The task is to find the biaxial strain in the (001) plane at which the mean nearest-neighbour distance of WMo (Cmm2) reaches 2.700 Å, within 0.001 Å. We answer it with PBEsol calculations in VASP. Calculations are available only at 0, +1, +2 and +3 %, so the answer has to be chosen from among these settings.

We begin at 0 % and obtain 2.720 Å.

We started at one end of the available settings, and the value there is too high. Only the settings on the opposite side can help, so the next run uses +1 % and yields 2.713 Å.

Taking the last two runs as points on a straight line puts the target at roughly +2.9 %. Running at +3 %, as near to that as the settings allow, gives 2.700 Å.

The result agrees with 2.700 Å to within the tolerance, and no further runs are needed.

Each run mentioned above appears once in the table that follows, in the order it was done.

```
strain (%)  mean nearest-neighbour distance (Å)
0                                         2.720
1                                         2.713
3                                         2.700
```